The question here is at which biaxial strain in the (110) plane the volume per atom of CaB6 (Pm-3m) reaches 10.31 Å³, within 0.02 Å³. We answer it with PBE calculations in VASP 6.6.1. The available settings are limited to 0, +0.8, +1.6 and +2.4 %.

We start at 0 % and get 10.20 Å³. Our current value is too low, and stretching a crystal usually gives it more volume. The search therefore moves to +1.6 %, which gives 10.40 Å³. From a straight line through the previous two runs, the estimate is about +0.88 %. The next run is at +0.8 %, as near to it as we can get, giving 10.30 Å³. That is within the tolerance, so the search ends here.